We sought the biaxial strain in the (0001) plane at which the density of SnS2 (CdI2 type) reaches 4.91 g/cm³ within 0.01 g/cm³, using revPBE+D3(BJ) calculations in CP2K. Calculations are available only at the following settings: -3.6, -2.4, -1.2 and 0 %.

The first setting, 0 %, gives a value of 4.71 g/cm³. Because stretching a crystal usually lowers its density, a value that is too low indicates on which side the target lies. The next run was therefore made at −2.4 % and yielded 4.83 g/cm³. From a linear estimate based on the last two runs, the target should be reached near −4.0 %. The run at −3.6 %, the nearest available setting, gives 4.90 g/cm³. With the target of 4.91 g/cm³ reproduced within the tolerance, the search is complete.